## Selection by density from crystals of space group Cmme

This entry searches 13 crystals of space group Cmme for a density of 8.45 g/cm³ within 0.30 g/cm³, calculating one candidate at a time by PET-MAD-S 1.6 in UPET 0.3.1.

The mean atomic mass of each candidate is already known and is listed below.

```
candidate,mean atomic mass (u)
ZrAl4Cu,43.78
VMoGe4,72.90
TaV,115.95
Al4CuAu,61.41
SnBi2Se4,121.79
TiAl4Cu,36.56
Zr2HfTiN4,58.10
AgMo,101.91
NbMo,94.43
ScInGeTe4,106.12
Cd3SbAs,106.78
Mg3AsP,35.76
TaWMo4,124.77
```

Among crystals of space group Cmme, a higher mean atomic mass has mostly gone with a higher density in earlier results. I let this guide which candidate to try.

TaV comes first and gives 12.09 g/cm³.

Since the result lies above the target, I choose a candidate with a lower mean atomic mass. It is VMoGe4 (72.90 u), and the result is 8.25 g/cm³.

With this result the crystal matches the target, and I stop.